Finding the biaxial strain in the (0001) plane that gives NbN (WC type) a target mean nearest-neighbour distance

We want to find the biaxial strain in the (0001) plane at which NbN (WC type) has a mean nearest-neighbour distance of 2.252 Å, to within 0.001 Å, using optB88-vdW in SIESTA 5.4.2. Only the settings -1, 0, +1 and +2 % are available for runs, so the search is limited to these.

The first run, at 0 %, gives 2.242 Å. Our current value is too low. Physics points the way here: stretching a crystal usually moves its atoms apart. Following that, we moved to +2 % and obtained 2.262 Å. Fitting a straight line through the two most recent results gives about +1.0 %, and the nearest setting, +1 %, yields 2.252 Å. With that, the result sits within the tolerance of the target, and the search closes after three runs.